The question is at which strain along [100] under uniaxial stress the volume per atom of SiGe2Pb (Pmm2) reaches 26.653 Å³, within 0.020 Å³. It is answered by calculations with PET-MAD-S 1.6 in UPET. At settings other than -1.6, -0.8, 0, +0.8 and +1.6 %, no runs could be done.

Starting at 0 %, one obtains 26.559 Å³. The current result is too low, and stretching a crystal usually gives it more volume. This fixes the side on which the next setting is chosen. At +0.8 % the calculation gives 26.646 Å³. This result is close enough to the target of 26.653 Å³, so the search stops here, after two runs in total.